### Locating the biaxial strain in the (0001) plane at which Ag3AsO3 (R3c) reached the desired volume per atom

We sought the biaxial strain in the (0001) plane at which Ag3AsO3 (R3c) had a volume per atom of 13.86 Å³, within 0.03 Å³, and answered the question with PBEsol in VASP. Only the settings -2, -1, 0, +1 and +2 % were open to calculation.

At 0 %, the first calculation yielded 13.75 Å³.

The current result was too low. As stretching a crystal usually gives it more volume, the setting was moved to +1 %, where the value came out at 13.88 Å³.

This lay within the tolerance of the target, and the search ended there after two runs.

Interpolated between the runs, the setting for exactly 13.86 Å³ came out at about +0.85 %.